We look for the biaxial strain in the (100) plane that brings the minimum direct gap of AlInP2 (P-4m2) to 1.662 eV within 0.020 eV, calculating with PBEsol in VASP 6.6.1. Calculations are available only at the following settings: 0, +0.8, +1.6 and +2.4 %.

Starting at +1.6 %, the result is 1.402 eV. A second run at 0 % is needed, as the value is too low and one point alone cannot show which way to go. It yields 1.656 eV. The result lies close enough to the target of 1.662 eV, and the search stops after two runs.